This entry records a search for the share of In replaced by Y at which AlGa3In4N8 (Pm) attains an effective electron mass of 0.110 mₑ to within 0.007 mₑ, using PBE in VASP. For this question the available runs cover 25, 50, 75 and 100 % only.

The opening run is made at 75 % and comes out at 0.222 mₑ. The value lies above the target. With only one point it is unclear in which direction to move, so the next run is at 100 %. It gives 0.257 mₑ. The last step went the wrong way, so the next run is at 50 %, on the other side, and gives 0.150 mₑ. By a linear estimate from the last two runs, the target should lie near 31 %. Using the closest available setting, 25 %, gives 0.115 mₑ. With this the result falls inside the tolerance, so no further runs are needed.